The aim is to find the biaxial strain in the (001) plane at which the in-plane stress of Al4CuRu (P4/nmm) reaches −1.0 GPa, within 0.2 GPa. Calculations with PET-OMat-S in UPET are used. Only the settings -2, -1, +1 and +2 % are accessible to the calculations.

A first run at −2 % gives −2.3 GPa.

Because more stretching needs more tensile stress, a value that is too low points to the next setting, +1 %. It gives 1.2 GPa.

The last two runs, joined by a straight line, point to about −0.9 %. The nearest setting, −1 %, gives −1.1 GPa.

This satisfies the target within tolerance, and the search ends.